**Mean nearest-neighbour distance of MgCdTe2 (R3m) as a function of thickness of a film with (11-20) faces**

For MgCdTe2 (R3m), the thickness of a film with (11-20) faces is sought that gives a mean nearest-neighbour distance of 2.7615 Å, with a tolerance of 0.0002 Å. All runs use r2SCAN in VASP 6.6.1. Only the settings 4.6, 6.9, 9.2 and 11.4 Å are available for the calculations.

Starting at 6.9 Å, the calculation yields 2.7610 Å.
This is too low. As the direction is not yet known, a second run is made at 11.4 Å, giving 2.7706 Å.
With the target lying between the results at 6.9 Å and 11.4 Å, a run at 9.2 Å follows, returning 2.7615 Å.
This meets the target of 2.7615 Å within the tolerance, and the search stops here.